To find the pressure that brings the lattice parameter c of SnSiO4 (P2_1/c) to 5.2452 Å within 0.0040 Å, a series of PBEsol calculations was run in VASP. Calculations are, however, available only at 0, 2, 4 and 8 GPa, so the answer must be drawn from these settings alone.

A first calculation at 0 GPa produces 5.2874 Å.

Because pressure usually shortens the lattice parameters, a value that is too high indicates which side of the range to explore. The next run, at 4 GPa, yields 5.2475 Å.

As this is within the tolerance of the target, the search is complete, having required two runs in all.